Which of 12 crystals with the zinc-blende structure has a band gap of 2.767 eV, to within 0.070 eV? To answer this, candidates are calculated one after another with PBEsol0, using PySCF. The structures used here were relaxed beforehand with r2SCAN. The known values of mean atomic mass for the candidates are collected in the table below.

| candidate | mean atomic mass (u) |
|---|---|
| HfC | 95.25 |
| SiSn | 73.40 |
| SnC | 65.36 |
| CuCl | 49.50 |
| CuI | 95.22 |
| SiGe | 50.36 |
| InP | 72.90 |
| HgTe | 164.09 |
| TiC | 29.94 |
| CuBr | 71.72 |
| AlN | 20.49 |
| GaN | 41.87 |

Within crystals with the zinc-blende structure, earlier results suggest that the band gap is mostly smaller where the mean atomic mass is higher. The candidates are chosen with this in mind. The first candidate is HgTe, whose band gap comes out as 0.505 eV. The last result is too low, so a crystal with a lower mean atomic mass was taken next: CuI, with a mean atomic mass of 95.22 u. It gave 2.748 eV. The target is thus met by CuI, at 2.748 eV.